**On the strain along [010] under uniaxial stress required for a chosen volume per atom in CsGaS2 (C2/c)**

The task is to determine the strain along [010] under uniaxial stress that brings the volume per atom of CsGaS2 (C2/c) to 31.46 Å³ ± 0.01 Å³, by calculations with PBE+D4 in CP2K. Calculations are available only at -1, -0.5, 0, +0.5 and +1 %.

At 0 %, the starting point, the result is 31.38 Å³. So far the result is too low. It is known that stretching a crystal usually gives it more volume. The search therefore moves to +0.5 %, which gives 31.46 Å³. The target was 31.46 Å³. This result is within the tolerance, so no further run is needed.